**Screening of crystals that contain titanium for a target minimum direct gap**

This record covers a search among 11 crystals that contain titanium for a minimum direct gap of 2.86 eV within 0.05 eV. The minimum direct gap of each candidate was calculated individually, using RPBE in GPAW. All calculations used structures previously relaxed at the PBE level. The mean atomic mass of each candidate was already known and is listed below.

```
candidate   structure  mean atomic mass (u)
Ca2TiSnO6      P4/mmm                 34.27
HfTiO4           P2/c                 48.39
LaTiBiO6         P312                 54.64
TiSi2SnO8          P3                 29.23
Ba2TiSnO6       Fm-3m                 53.72
Sr2TiSnO6        P4/m                 43.78
Ba2ZrTiO6        Pmm2                 50.97
Sr2TiSnO6        C2/m                 43.78
Ti3PtS8          R-3m                 49.60
ZrTi2Pb3O9       Pmm2                 63.50
Sr2TiSnO6      P4/mmm                 43.78
```

Earlier results for crystals that contain titanium showed that those with a higher mean atomic mass mostly had a smaller minimum direct gap. This trend was used to choose the next candidate.

1. Run one was done for Ti3PtS8 and gave 0.21 eV.
2. To bring the value up, a lower mean atomic mass was needed. Ca2TiSnO6, at 34.27 u, was calculated and returned 3.08 eV.
3. To bring the value down, a higher mean atomic mass was needed. Sr2TiSnO6 (C2/m), at 43.78 u, was calculated and returned 2.85 eV.

The requirement was met, and no further crystals were examined.